The uniaxial stress of Ti3PtSi4 (Pm) is to be brought to 1.26 GPa, within 0.20 GPa, by choosing the strain along [001] under uniaxial stress. PBEsol calculations in VASP are used. Runs can be made at -2, -1, +1 and +2 % only.

The first run, at +1 %, gives 0.89 GPa.

The last result was too low. In general, more stretching needs more tensile stress. This led to +2 % as the next setting, with a result of 1.77 GPa. The search found no setting within the tolerance. The target of 1.26 GPa falls between the results for +1 % and +2 %. No setting lies between these two. The best result is that for +1 %, 0.89 GPa. A linear estimate puts the target at about +1.4 %.